Adjusting pressure to reach a specified volume per atom in Cd (hcp)

At which pressure does the volume per atom of Cd (hcp) reach 19.9 Å³, within 0.1 Å³? Calculations with LDA in CP2K 2026.2 are used to find it. No settings other than 0, 2, 4 and 6 GPa can be run.

A first calculation at 0 GPa yields 20.4 Å³. Because pressure lowers the volume per atom, a value that is too high calls for a move toward 2 GPa. That run gives 19.9 Å³. This is within the tolerance, and the search ends after two runs.